The aim is a volume per atom of 10.05 Å³ for ZrTi2MoN4 (R3m), within 0.01 Å³, and the setting to vary is the biaxial strain in the (0001) plane. Each run is a PBEsol calculation in VASP. Keep in mind that the only settings I am able to compute are -1.5, -1, -0.5 and 0 %.

The first run, at −0.5 %, gives 10.00 Å³.

The current result is too low. I use the fact that stretching a crystal usually gives it more volume, so 0 % is the natural next step. It gives 10.05 Å³.

This is close enough to the target of 10.05 Å³, and the search ends after two runs.